Search over biaxial strain in the (110) plane for a set band gap in K3Ta2NbO9 (P4/mmm)

The question is at what biaxial strain in the (110) plane the band gap of K3Ta2NbO9 (P4/mmm) reaches 1.59 eV, to within 0.01 eV. It is answered by calculations with PBEsol in VASP. The set-up allows -1, 0, +1 and +2 % only, so any answer has to come from one of these.

Starting at 0 %, the result is 1.57 eV. Too low so far. A second run at +2 % is needed to see which way to move. Result: 1.49 eV.

That step made things worse, and the next run goes the other way, to -1 %. Result: 1.59 eV. That is near enough to 1.59 eV. Search finished after three runs.